In this protocol the effective hole mass of 9 crystals that contain chlorine is calculated one crystal after the other with PBEsol in Quantum ESPRESSO 7.5 until one of them reaches 0.85 mₑ within 0.05 mₑ.

Values of the band gap from earlier calculations are available for all candidates and are listed below.

| candidate | band gap (eV) |
|---|---|
| Na2GaH4ClO4 (P4/nmm) | 4.119 |
| K2BrCl (C2/m) | 4.569 |
| K2ZnCl2F2 (I4/mmm) | 3.894 |
| Cs2BrCl (Heusler) | 4.829 |
| KTlCl2 (P-3m1) | 3.540 |
| Rb3Ca2Cl7 (I4/mmm) | 4.907 |
| K2ICl (P4/mmm) | 4.237 |
| Rb4Br3Cl (Pm-3m) | 4.356 |
| Cs2Pb2Br3Cl3 (P-4m2) | 1.625 |

Since earlier results for crystals that contain chlorine show a larger effective hole mass mostly accompanying a larger band gap, this relation serves as a guide in the search.

For Cs2BrCl, with which the search opens, the result is 1.15 mₑ.

To bring the value down toward the target, a crystal with a smaller band gap is chosen next: K2BrCl, at 4.569 eV, which gives 1.55 mₑ.

The calculation for K2BrCl does not follow the rule of thumb and leaves the value further from the target. The band gap is therefore not the sole factor, and the search continues. Because the last result is too high, we move to K2ZnCl2F2, whose band gap of 3.894 eV is smaller. The calculation yields 0.87 mₑ.

This lies within the tolerance around the target of 0.85 mₑ, so this crystal is the one sought, found after three runs.